Which of the crystals that contain aluminium had the wanted transverse speed of sound

Which of 13 crystals that contain aluminium had a transverse speed of sound of 4.63 km/s, within 0.08 km/s? The transverse speed of sound was calculated for one candidate at a time with MACE-MPA-0 in MACE 0.3.16. The mean nearest-neighbour distance of the candidates had been calculated before, and the values appear in the table below.

| candidate | mean nearest-neighbour distance (Å) |
|---|---|
| Al3NiCu2 (P-3m1) | 2.520 |
| TiAlRu (I4mm) | 2.613 |
| ScAlGa2O6 (R3) | 1.938 |
| Al8As4P3N (R3m) | 2.270 |
| Al4AsP3 (Cm) | 2.384 |
| LaScAl2O6 (P-3m1) | 1.945 |
| LuTa2AlO8 (P2) | 1.946 |
| Sc4AlN5 (I4/m) | 2.170 |
| AlGa7Pt4 (P-43m) | 2.591 |
| ScAlO3 (Imma) | 1.928 |
| Al2NiCuRu2 (P4mm) | 2.545 |
| AlInCoRu (P4mm) | 2.604 |
| Al8In2Sb4AsP5 (Cm) | 2.462 |

For crystals that contain aluminium, earlier results suggested that a larger mean nearest-neighbour distance usually meant a lower transverse speed of sound, so the search followed that lead.

1. The search began with LuTa2AlO8, which gave 2.77 km/s.
2. The value was too low, pointing to a smaller mean nearest-neighbour distance. The next candidate, ScAlGa2O6 with 1.938 Å, gave 4.10 km/s.
3. With the result too low, the next pick was ScAlO3, whose mean nearest-neighbour distance was smaller at 1.928 Å. It gave 4.66 km/s.

This was the crystal in question, since its value lay within the tolerance of the target.